At which biaxial strain in the (0001) plane does the volume per atom of WMo3C4 (P6_3/mmc) reach 10.1 Å³, within 0.1 Å³? This is determined here through r2SCAN calculations in VASP. The admissible settings are limited to -2.4, -1.2, 0, +1.2 and +2.4 %.

Starting at 0 %, the value obtained is 10.5 Å³.
At this stage the result is too high. It is known that stretching a crystal usually gives it more volume. The search therefore moves to -2.4 %, where the value is 10.1 Å³.
With this result inside the tolerance, the search stops.